## Finding the strain along [001] under uniaxial stress that sets the density of InAg9AuSn (P4mm)

At what strain along [001] under uniaxial stress does the density of InAg9AuSn (P4mm) reach 11.026 g/cm³, to within 0.004 g/cm³? We answer this with calculations using PET-OMAD-S in UPET. The settings at which a run can be made are -2, -1, 0, +1 and +2 %, and none besides.

The opening run is made at 0 %, and it returns 11.066 g/cm³. It is known that stretching a crystal usually lowers its density. With the present result too high, that points us towards +1 %, and the calculation there gives 11.046 g/cm³.

A straight line through the last two runs reaches the target at about +2.0 %. The nearest available setting is +2 %, which gives 11.024 g/cm³. This lies within the tolerance, so we are finished after three runs.